In this exercise, the pressure is varied until the minimum optical phonon frequency of TiO2 (Pnma) lies within 5.0 cm⁻¹ of 83.9 cm⁻¹. The minimum optical phonon frequency is calculated with PBEsol in the unnamed plane-wave code. Keep in mind that calculations are possible at 0, 5, 10 and 20 GPa only.

We start at 0 GPa and obtain 50.5 cm⁻¹. Since the starting setting was an extreme one and its result came out too low, the search can only move in one direction. Trying 5 GPa gives 83.0 cm⁻¹. The target of 83.9 cm⁻¹ is now met within the tolerance, and the search is complete.